Setting the minimum direct gap of WMoO6 (single layer) by adjusting the biaxial strain in its plane

Using TASK in VASP, we look for the biaxial strain in its plane that brings the minimum direct gap of WMoO6 (single layer) to 2.99 eV, within 0.02 eV. The crystal structures were relaxed beforehand with HSE06. We can run calculations at -0.8, 0, +0.8 and +1.6 % and at no other settings.

The search begins with a run at 0 %, giving 3.13 eV. Too high, then, and with one run there is no telling which direction helps. A run at -0.8 % follows and yields 2.99 eV. That is within the tolerance, and the search is complete.